This example shows how to search 15 crystals that contain nickel for a minimum direct gap of 1.54 eV, to within 0.04 eV, by calculating the minimum direct gap of one candidate at a time with PBE in VASP. We can make use of the mean atomic mass, which is known for every candidate and given in this table.

```
candidate       structure  mean atomic mass (u)
Hf2NiPtGe2          P-4m2                 126.0
La2ZnNiO6             R-3                  49.8
NiSnO3                R-3                  45.1
Ti3NiPt2Ge3         I-4m2                  90.0
TiNiSi       half-Heusler                  44.9
TiNiO3                R3c                  30.9
NiF2             P4_2/mnm                  32.2
Rb2NiF6             Fm-3m                  38.2
ScNiBi       half-Heusler                 104.2
NiSi3P4             I-42m                  33.4
Ti2AlNi2P             R3m                  45.2
Cs2Ni3Se4            Fmmm                  84.2
LuY2Ni3Sb3           P3m1                  99.3
TiNiSn       half-Heusler                  75.1
Na2NiF6             Fm-3m                  24.3
```

Among crystals that contain nickel, a higher mean atomic mass has mostly gone with a smaller minimum direct gap in earlier results, and this helps us decide what to try next.

1. We begin with TiNiSi, which gives a minimum direct gap of 1.28 eV.
2. We are below the target, so we go to Na2NiF6, whose mean atomic mass is lower at 24.3 u. This gives 1.52 eV.

This lies within the tolerance, so we have found our crystal after two runs.